The question: at which share of Ge replaced by Si does the formation energy of MgCo6Ge6 (P6/mmm) reach -0.368 eV/atom, within 0.010 eV/atom? Calculations with PET-OMat-S in UPET answer it. Only the settings 0, 33.3, 66.7, 83.3 and 100 % are open to us.

At 100 %, the first run yields -0.447 eV/atom. The search starts at the edge of the range of settings. That first value is already too low. So every remaining candidate lies on one side. Next comes 66.7 %. The result is -0.372 eV/atom. This meets the target within the tolerance. The search took two runs.